This search looks for the strain along [0001] under uniaxial stress giving NbMoN2 (P-3m1) a volume per atom of 10.04 Å³, with a tolerance of 0.01 Å³. Each run is an LDA calculation in SIESTA. We can run at -3, -2, -1 and 0 % and at no other settings.

First run at 0 %: 10.09 Å³. Current result too high. Physically, stretching a crystal usually gives it more volume. That points towards -1 %, which returns 10.04 Å³. Inside the tolerance, so no further runs are needed. Two runs in all.